### Matching a required electron affinity among sheets that contain zinc

Goal: an electron affinity of 2.17 eV, within 0.06 eV, among 8 sheets that contain zinc. Candidates are run singly with PBE in the unnamed plane-wave code.

The candidates and their mean nearest-neighbour distances, from earlier calculations:

\begin{tabular}{lr}
\hline
candidate & mean nearest-neighbour distance (Å) \\
\hline
MgMnZn2Cl8 & 2.50 \\
ZnPb2O3 & 2.18 \\
ZnSn2O3 & 2.14 \\
ZnCl2 & 2.49 \\
ZnAu2SiS4 & 2.24 \\
MnZnCl4 & 2.50 \\
MgZnCl4 & 2.50 \\
ZnGe2O3 & 2.05 \\
\hline
\end{tabular}

Earlier results for sheets that contain zinc show that those with a larger mean nearest-neighbour distance mostly have a larger electron affinity. This guides the choice of the next candidate.

1. Starting with ZnCl2, the calculated electron affinity is 3.42 eV.
2. The value is too high. ZnPb2O3, whose mean nearest-neighbour distance is smaller at 2.18 Å, gives 2.18 eV.

The result lies within the tolerance, so the search stops at this crystal.